optB88-vdW calculations in CP2K, one candidate at a time, seek a mean nearest-neighbour distance of 2.24 Å (within 0.04 Å) among 17 crystals of three elements. The table gives the mean atomic mass, already known, for every candidate.

| candidate | structure | mean atomic mass (u) |
|---|---|---|
| Cs2PtCl6 | Fm-3m | 75 |
| WMoS4 | Cm | 68 |
| ZnRu2Ge | P4/mmm | 85 |
| WMoTe4 | P-6m2 | 132 |
| HgCdSe2 | P3m1 | 118 |
| In3As2P | I-4m2 | 88 |
| KLaTe2 | R-3m | 108 |
| LuPtSb | half-Heusler | 164 |
| TiMoN | I4_1md | 53 |
| WTeS | P6_3mc | 114 |
| Sn3Pb5Se8 | P2/m | 126 |
| HfTaN2 | P-3m1 | 97 |
| HfSnO4 | Cmmm | 60 |
| Nb2AsP | Imm2 | 73 |
| SrZrO3 | I4/mcm | 45 |
| Al2GaSb3 | Imm2 | 81 |
| Li2CuP | P6_3/mmc | 27 |

The choice is guided by earlier results for crystals of three elements: where the mean atomic mass is higher, the mean nearest-neighbour distance is mostly larger as well.

For LuPtSb, the first candidate, the mean nearest-neighbour distance is 2.84 Å. To bring the value down, HfTaN2 with a lower mean atomic mass (97 u) is calculated next: 2.25 Å. The value falls inside the tolerance, so the search stops with this crystal.